# Finding the biaxial strain in the (0001) plane at which TiMoTe2Se2 (P3m1) has the wanted density

The question for TiMoTe2Se2 (P3m1) is at which biaxial strain in the (0001) plane its density reaches 6.32 g/cm³, within 0.01 g/cm³. We answer it with r2SCAN+rVV10 calculations in VASP. The available settings are 0, +0.8, +1.6 and +2.4 %, and any answer must come from this list.

Our first calculation was done at 0 %. It gives 6.40 g/cm³. Our current value was too high. Physics helps here: stretching a crystal usually lowers its density. That fixes the side of the next setting, +0.8 %, and the run there gave 6.33 g/cm³. That result falls inside the tolerance, and the search ends after two runs.